Finding the biaxial strain in the (001) plane that gives TiN (rock salt) a chosen in-plane stress

We want to know at which biaxial strain in the (001) plane the in-plane stress of TiN (rock salt) comes to 12.4 GPa, allowing a deviation of 1.0 GPa. Calculations with PET-OMAD-S in UPET give the answer. You may choose only among -2, -1, +1 and +2 %, since no other settings can be run.

We start at +1 %. This gives 6.3 GPa. To correct a value that is too low, we use the fact that more stretching needs more tensile stress. This leads to +2 %, and the run gives 11.8 GPa. Since this is close enough to 12.4 GPa, the search is complete.